Screening boron-doped crystals for a target substitution energy

Using LDA in the unnamed plane-wave code, candidates from 9 boron-doped crystals are calculated in turn to find a substitution energy of 0.456 eV, within 0.050 eV.

The candidates, with distance to the site's neighbours as known from earlier calculations:

```
candidate  crystal structure                                                              defect  mean distance to neighbours (Å)
Ti5WC6                  C2/m                                           B-doped, cell of 36 atoms                            2.172
SiSn                      Cm                                           B-doped, cell of 32 atoms                            2.244
TiWC2                   R-3m                                           B-doped, cell of 52 atoms                            2.172
Nb2CN                  P-6m2                                           B-doped, cell of 48 atoms                            2.241
Si4Ge3C                   Cm                                           B-doped, cell of 32 atoms                            2.066
TaCr3CN3                P3m1                                           B-doped, cell of 32 atoms                            2.157
Al5Ag                   P2/m                                           B-doped, cell of 36 atoms                            2.785
HfTa2C3                 Immm  B-doped, −1.5% biaxial strain in the (001) plane, cell of 30 atoms                            2.238
Ti4VCrC4                C2/m                                           B-doped, cell of 30 atoms                            2.093
```

In boron-doped crystals, distance to the site's neighbours is a useful guide, since earlier results mostly pair a larger distance to the site's neighbours with a higher substitution energy.

Starting with B-doped Al5Ag: 1.835 eV. The value lies above the target. A smaller distance to the site's neighbours is called for, and B-doped Nb2CN, at 2.241 Å, gives 1.382 eV. That is too high, so the next candidate should have a smaller distance to the site's neighbours: B-doped Si4Ge3C, with 2.066 Å, which gives -0.850 eV. Since the value is too low, B-doped HfTa2C3 is tried next for its larger distance to the site's neighbours of 2.238 Å. It gives 0.464 eV. Found after four runs: this crystal is within the tolerance of the target value.